## The density of WSe2 (P6_3/mmc) as a function of the pressure

For WSe2 (P6_3/mmc), the aim is a density of 10.22 g/cm³, within 0.02 g/cm³, and the quantity to be varied is the pressure. The calculations were carried out at the PBEsol level in the unnamed code. Calculations are, however, available only at -2, -1, 0, 0.3, 0.7, 1.5, 3, 5, 7.5 and 10 GPa, so the answer must be drawn from these settings alone.

Starting at 0 GPa, one obtains 10.12 g/cm³. It is known that pressure raises the density. As the result obtained so far is too low, the search moves accordingly to 1.5 GPa, where the value is 10.32 g/cm³. Taking the last two results to lie on a straight line gives an estimate of about 0.75 GPa, and the run is made at the nearest available setting, 0.7 GPa. It gives 10.22 g/cm³. As this is within the tolerance of the target, the search is complete, having required three runs in all.